**Which of the crystals that contain titanium reaches the wanted transverse speed of sound**

This section describes a search among 11 crystals that contain titanium for a transverse speed of sound of 4.2 km/s, within a tolerance of 0.1 km/s. Each candidate was calculated in turn with PET-OMat-S as implemented in UPET.

The table below lists the mean atomic mass of each candidate, which is already known.

| candidate | structure | mean atomic mass (u) |
|---|---|---|
| Ti4NiPt3Si4 | P-43m | 79.0 |
| HfTiSi2Ge2 | P2 | 71.3 |
| Ti2AgPt | P4/mmm | 99.7 |
| TiVWC2 | R3m | 61.3 |
| ZrTi2NbSi6Ge2 | C2 | 49.5 |
| Ti3VWC5 | R3m | 43.8 |
| Ti2TaRuO8 | Pmmm | 42.1 |
| TiNbSi2 | Immm | 49.2 |
| TiTa2Co9 | P4/mmm | 78.3 |
| Ti3Si3N8 | P-6 | 24.3 |
| TiCu | CsCl type | 55.7 |

The choice is guided by earlier results for crystals that contain titanium: those with a higher mean atomic mass mostly have a lower transverse speed of sound. The search begins with Ti2TaRuO8. Its transverse speed of sound is 3.8 km/s. The result falls short of the target, which points to a crystal with a lower mean atomic mass. For Ti3Si3N8, with 24.3 u, the value is 4.2 km/s. This crystal satisfies the target of 4.2 km/s, which ends the search.